## Matching a wanted volume per atom among crystals of space group P3m1 that contain lead

We have 13 crystals of space group P3m1 that contain lead and want one with a volume per atom of 18.2 Å³, allowing 0.7 Å³. Calculations with PBE in VASP are made for one candidate at a time.

We start from the mean atomic mass of the candidates, known in advance and given in the following table.

| candidate | mean atomic mass (u) |
|---|---|
| Ge2SnPb | 117.8 |
| Li18Si3Pb5 | 47.9 |
| ZnPbS2 | 84.2 |
| Hg5PbTe5Se | 160.6 |
| Si2Ge2PbC | 70.1 |
| ZnPbTe2 | 131.9 |
| Zn5PbTe5Se | 104.3 |
| SiPbBi2 | 163.3 |
| Si5Ge6Pb | 65.3 |
| Ge3Pb | 106.3 |
| Si3Ge4Pb | 72.7 |
| ZnPbSe2 | 107.6 |
| PtSnPbC | 133.3 |

To choose the next candidate, we use a trend seen in earlier results for crystals of space group P3m1 that contain lead: where the mean atomic mass is higher, the volume per atom is mostly larger as well.

Our first candidate, ZnPbSe2, has a volume per atom of 30.9 Å³. The value lies above the target. Moving to a lower mean atomic mass, we calculate Li18Si3Pb5, whose mean atomic mass is 47.9 u, and get 18.2 Å³. This is the crystal we were looking for, and the search ends here after two runs.